Our aim was to locate the biaxial strain in the (110) plane at which Al2Ga3InP6 (P-4m2) has a volume per atom of 21.511 Å³, allowing a deviation of 0.040 Å³, and we did this through a series of PET-OMat-S calculations in UPET 0.3.1. Only the settings -3, -2, -1 and 0 % were available for runs, and no values between them have been computed.

A first run at 0 % yielded 21.739 Å³. The value obtained so far was too high, and since stretching a crystal usually gives it more volume, the search moved to -2 %, which gave 21.259 Å³. Following a straight line through the previous two results, we expected to meet the target at about -1.0 %. The closest available setting, -1 %, gave 21.505 Å³. That is close enough to the target of 21.511 Å³, and no further runs were needed.